One at a time, 10 crystals of space group C2/m are examined with PBE+D3(BJ) in SIESTA to find a crystal whose minimum direct gap comes to 0.853 eV, within 0.100 eV. Earlier calculations provide the formation energy of each candidate, as listed below.

| candidate | formation energy (eV/atom) |
|---|---|
| MgHgS10 | −0.1818 |
| Ba2LaSbO6 | −2.6937 |
| GaAgCl4 | −0.9869 |
| RbK5Br6 | −2.1322 |
| ZnCd3Cl8 | −1.2437 |
| GaTe | −0.3209 |
| Hg6Si2O7 | −1.2764 |
| Ga2SeS | −0.6732 |
| InSe | −0.5232 |
| Bi4Sb2Te9 | −0.2040 |

In crystals of space group C2/m, as earlier calculations show, a higher formation energy mostly coincides with a smaller minimum direct gap. The search takes this tendency as its guide. The first calculation, for MgHgS10, yields 0.333 eV. The last result lies below the target, which points to a crystal with a lower formation energy. InSe, at −0.5232 eV/atom, produces 1.149 eV. A linear estimate from the last two results gives a formation energy of about −0.3994 eV/atom. GaTe is nearest among those left. Its formation energy is −0.3209 eV/atom, and it gives 0.905 eV. This crystal is therefore the one sought, and the search ends here.